## Finding the share of In replaced by Ga that gives AlIn3P4 (Amm2) a chosen lattice parameter a

Calculations with PBEsol in Quantum ESPRESSO are used to find the share of In replaced by Ga at which AlIn3P4 (Amm2) has a lattice parameter a of 4.08 Å, to within 0.01 Å. The choice is limited to 0, 33.3, 66.7 and 100 %, because runs were possible only at these settings.

A first run at 33.3 % results in 4.00 Å. The value is too low. Since a single run does not show the direction, a second run follows at 100 %, giving 3.85 Å. The last step went the wrong way, so the next run is at 0 %, on the other side. It gives 4.08 Å. The result lies close enough to 4.08 Å to count as a match, and the search stopped here.

The runs described so far are summarised below in the order in which they were made.

| share replaced (%) | a (Å) |
|---|---|
| 33.3 | 4.00 |
| 100 | 3.85 |
| 0 | 4.08 |